Tuning the mean nearest-neighbour distance of Si (diamond) through the biaxial strain in the (110) plane

At what biaxial strain in the (110) plane does the mean nearest-neighbour distance of Si (diamond) reach 2.3532 Å, within 0.0007 Å? Calculations with PBEsol in VASP 6.6.1 answer the question. The calculations could be run only at 0, +0.75, +1.5 and +2.25 %.

We start at +0.75 %. The result is 2.3581 Å.

The value stands too high at this point. Because stretching a crystal usually moves its atoms apart, the right move is clear. The search goes to 0 %. There it finds 2.3535 Å.

That is within the tolerance, so the search ends here.